At which shear strain between [100] and [010] does the mean nearest-neighbour distance of Sc4AlInN6 (Cm) reach 2.146 Å, to within 0.002 Å? Calculations with PBEsol in VASP answer this. The choice is restricted to 0, +1.8, +3.6 and +5.4 %.

At 0 %, the first calculation gives 2.177 Å.

+3.6 % comes next and gives 2.147 Å. The opening run, made at the end of the range, came out too high, which left only one direction to search.

That is within the tolerance, so the search ends here.